The question is which of 16 sheets that contain selenium has an effective hole mass of 1.87 mₑ to within 0.10 mₑ. The effective hole mass is obtained candidate by candidate from LDA calculations in SIESTA. The geometries were taken from an earlier relaxation with PBE+D3(BJ), a method different from the one used here.

Earlier calculations provide the minimum direct gap for each of the candidates, which we collect in the table below.

| candidate | form | minimum direct gap (eV) |
|---|---|---|
| Hf2SeS3 | single layer | 0.79 |
| Sb2Te2Se | single layer | 0.89 |
| ZrSnSe3S | 2 layers | 0.81 |
| W2SeS3 | single layer | 1.84 |
| WMoSeS3 | 2 layers | 1.31 |
| Sn2SeS3 | single layer | 1.03 |
| GeSn3Se7S | single layer | 0.52 |
| In4Se3S | single layer | 1.73 |
| Sb2Se3 | 4 layers | 0.81 |
| WMoSe4 | 4 layers | 1.27 |
| WMo2Se3S3 | 2 layers | 1.42 |
| WMoSe3S | single layer | 1.58 |
| GaSe | 2 layers | 1.44 |
| Ga5InSe4S2 | 2 layers | 1.48 |
| Sc2BiSbTe2Se4 | single layer | 1.44 |
| PtSnSe2S2 | 2 layers | 0.90 |

Within sheets that contain selenium, those with a larger minimum direct gap have in earlier results mostly shown a larger effective hole mass, so the minimum direct gap serves as a guide when choosing among the candidates.

1. Hf2SeS3 is calculated first, and its effective hole mass is 0.20 mₑ.
2. As this falls short, the next choice is GaSe, whose minimum direct gap of 1.44 eV is larger, and its result is 1.93 mₑ.

This crystal satisfies the target of 1.87 mₑ, which ends the search.